# A target Young's modulus among crystals of space group I4mm

Below, 11 crystals of space group I4mm are examined one at a time until one has a Young's modulus within 10.0 GPa of 227.6 GPa. Each Young's modulus is calculated with SevenNet-0 in SevenNet.

We already have the volume per atom of every candidate from earlier calculations. These values are:

| candidate | volume per atom (Å³) |
|---|---|
| BaAuSi2Ge | 22.0 |
| Sr2Mn2ZnSn3 | 26.9 |
| ZrTiVN3 | 10.4 |
| ZrHfTiN3 | 11.3 |
| KCo2SbAs | 21.7 |
| AlGaInN3 | 11.3 |
| In2Ni3Pd | 15.7 |
| HfTa2Nb2N5 | 11.1 |
| BaLaAlO4 | 13.9 |
| Co2Ni2RuSi10 | 13.5 |
| YScInN3 | 13.2 |

Earlier results for crystals of space group I4mm show that those with a larger volume per atom mostly have a lower Young's modulus. This guides the choice of the next candidate.

First we calculate HfTa2Nb2N5, which gives 287.8 GPa. The value is too high, which points to a larger volume per atom. The next choice, BaLaAlO4 at 13.9 Å³, yields 150.0 GPa. Drawing a straight line through the last two results, we expect the target near a volume per atom of 12.3 Å³. YScInN3, with 13.2 Å³, is the nearest remaining candidate and gives 223.6 GPa. This crystal meets the target of 227.6 GPa, and the search stops after three runs.